**Mean nearest-neighbour distance of MnCuSb (I-4m2) against strain along [001] under uniaxial stress, aiming for a target value**

Aim: find the strain along [001] under uniaxial stress at which MnCuSb (I-4m2) has a mean nearest-neighbour distance of 2.5919 Å, within 0.0004 Å. The runs use PBEsol in VASP. Only -2, -1, 0, +1 and +2 % are on offer as run settings.

We begin at +2 %, which gives 2.5943 Å.

Current result too high. Physically, stretching a crystal usually moves its atoms apart. That points towards +1 %, which returns 2.5918 Å. That is near enough to 2.5919 Å. Search finished after two runs.